Setting biaxial strain in the (001) plane to reach a given volume per atom in Li3SbO4 (I4/mmm)

Target: volume per atom of Li3SbO4 (I4/mmm) at 9.178 Å³ ± 0.010 Å³. Variable: biaxial strain in the (001) plane. Method PBEsol, program VASP. Runs are available only at 0, +0.8, +1.6 and +2.4 %.

First run at +1.6 % gives 9.338 Å³.

Because stretching a crystal usually gives it more volume, a value that is too high calls for a step toward 0 %. Run at 0 %: 9.174 Å³.

The result is close enough to 9.178 Å³. Search ends.